We have 13 crystals that contain potassium and want one with an effective electron mass of 0.30 mₑ, allowing 0.01 mₑ. Calculations with PBEsol in the unnamed code are made for one candidate at a time.

Earlier calculations give the following values of band gap for the candidates.

| candidate | structure | band gap (eV) |
|---|---|---|
| KTaO3 | cubic perovskite | 2.14 |
| KAl4IO6 | P6/mmm | 1.63 |
| K2BiSbTe4 | C2/m | 0.82 |
| CsK3F4 | Pm-3m | 5.04 |
| K2NbSbO6 | Pmm2 | 0.68 |
| RbK5F6 | C2/m | 6.04 |
| K2SiF6 | Fm-3m | 7.46 |
| K2Ag4IBrCl4 | Pm | 1.94 |
| CsKAg4IBrCl4 | Pm | 2.09 |
| KSbO3 | R-3 | 2.87 |
| KNa2Cl3 | Immm | 4.88 |
| KMgF3 | cubic perovskite | 7.12 |
| K5AgS3 | P-62m | 1.15 |

Among crystals that contain potassium, a larger band gap has mostly gone together with a larger effective electron mass in earlier results, and this guides our choice.

We begin with K2NbSbO6, for which the calculation gives 0.25 mₑ.

This is too low, so we turn to a crystal with a larger band gap: KAl4IO6, whose band gap is 1.63 eV. It gives 0.34 mₑ.

Joining the last two results by a straight line, we expect the target at a band gap near 1.21 eV. The closest remaining candidate is K5AgS3 (1.15 eV), which gives 0.31 mₑ.

This value is within the tolerance, so this crystal is the one we wanted.